We look among 11 crystals that contain scandium for one with a formation energy of -0.58 eV/atom, within 0.10 eV/atom. The formation energy is calculated with PBEsol in VASP, one candidate after another.

For each candidate, the mean nearest-neighbour distance is already known from earlier calculations, and we list it below.

\begin{tabular}{lrr}
\hline
candidate & structure & mean nearest-neighbour distance (Å) \\
\hline
Sc6GaTe2 & P-62m & 2.86 \\
ScNbGa2 & Pmmm & 2.81 \\
LaScAu2O4 & C2/m & 2.06 \\
MgSc2Ga2CdO8 & Pm & 1.99 \\
Sr2ScNbO6 & Fm-3m & 2.16 \\
Ba2Sc4ZrTiO12 & Pm & 2.10 \\
Sc3V3N8 & P-6 & 1.82 \\
ScAlN2 & P-3m1 & 2.13 \\
Sc5AlIn2N8 & P2 & 2.18 \\
ScInB2O6 & R32 & 1.53 \\
Sc3C2Cl & P-3m1 & 2.33 \\
\hline
\end{tabular}

Among crystals that contain scandium, a larger mean nearest-neighbour distance mostly goes with a higher formation energy, as earlier results show. This tells us which candidates to try first.

Starting with MgSc2Ga2CdO8, we obtain a formation energy of -2.52 eV/atom.

We are below the target, so a crystal with a larger mean nearest-neighbour distance comes next. For ScNbGa2, with 2.81 Å, the value is -0.45 eV/atom.

This is too high, so the next candidate should have a smaller mean nearest-neighbour distance. We take Sc3C2Cl, with a mean nearest-neighbour distance of 2.33 Å, and obtain -1.06 eV/atom.

At this point the search has come up empty. Read through the rule that steered the search, the results so far suggest that the crystal we want should have a mean nearest-neighbour distance between 2.33 Å and 2.81 Å. None of the candidates we have not yet tried has a value in that window. Of all the crystals computed, ScNbGa2 came closest, at -0.45 eV/atom.